The question is which of 10 crystals with the cubic Laves structure has a density of 13.409 g/cm³, within 0.300 g/cm³. The density is calculated for one candidate at a time with PBEsol in VASP 6.6.1.

Each candidate's mean atomic mass, known beforehand, appears in the table below.

```
candidate  mean atomic mass (u)
EuAl2                     68.64
TaZn2                    103.90
NaCu2                     50.03
SrIr2                    157.35
GdMg2                     68.62
CaPd2                     84.31
SrRh2                     97.81
CaIn2                     89.91
SrCo2                     68.50
SrPt2                    159.26
```

The choice draws on earlier results for crystals with the cubic Laves structure: those with a higher mean atomic mass mostly show a higher density.

The first candidate is GdMg2, with a density of 4.451 g/cm³.

Since the result is below the target, the next candidate has a higher mean atomic mass. The choice is SrPt2 (159.26 u), which gives 13.601 g/cm³.

Here the search stops, since this crystal meets the target within the tolerance.